Our target is a mean nearest-neighbour distance of 1.53 Å, within 0.03 Å, among 10 crystals that contain nitrogen. Candidates are calculated one at a time with r2SCAN+rVV10 in VASP. The mean atomic mass is already known for every candidate and is listed below.

| candidate | mean atomic mass (u) |
|---|---|
| AlBN2 (Aem2) | 16.45 |
| TaWN (R3m) | 126.27 |
| TaNbN2 (P-3m1) | 75.47 |
| HfTiNbN3 (P3m1) | 60.21 |
| Sc3InN4 (Cmmm) | 38.21 |
| B3PN2 (R32) | 15.24 |
| ScAlN2 (P4/mmm) | 24.99 |
| Ca3SbN (Pm-3m) | 51.20 |
| Al2GaB3P3N3 (P-62m) | 24.25 |
| ZnSnN2 (P-6m2) | 53.03 |

We are guided by earlier results for crystals that contain nitrogen, in which a higher mean atomic mass mostly came with a larger mean nearest-neighbour distance.

First in line is TaNbN2. Its mean nearest-neighbour distance is 2.22 Å. To bring the result down, we pick a crystal with a lower mean atomic mass, namely B3PN2 (15.24 u), and obtain 1.53 Å. This is close enough to 1.53 Å to satisfy the tolerance, and we take this crystal as the result.